For Bi3SbTe4Se2 (Pm), the biaxial strain in the (010) plane is to be found at which the in-plane stress comes to 0.468 GPa ± 0.100 GPa. Each setting is calculated with HSE06+D3 in VASP 6.6.1. Within this protocol, a run can be made at each of -2, -1, +1 and +2 %, and at no setting outside this list.

A first calculation at -2 % returns -1.339 GPa.
So far the result is too low. It is known that more stretching needs more tensile stress. The search therefore continues with -1 %, and the calculation returns -0.604 GPa.
Assuming a straight-line dependence through the last two runs, the target would be met at about +0.5 %. At +1 %, the nearest available setting, the result is 0.527 GPa.
The deviation from the target is now within the tolerance. The search therefore ends after three runs.